### Which biaxial strain in the (001) plane gives Al3Ga3Fe2 (P2/m) the wanted volume per atom

This search looks for the biaxial strain in the (001) plane at which the volume per atom of Al3Ga3Fe2 (P2/m) comes to 16.19 Å³, within 0.02 Å³, using PBE in GPAW 26.7.0. The available runs cover 0, +0.5, +1 and +1.5 % and no other settings.

The search begins at +0.5 %, with a result of 16.08 Å³. The value so far is too low. Since stretching a crystal usually gives it more volume, the search moves to +1 %, which gives 16.19 Å³. That is within the tolerance, which ends the search after two runs.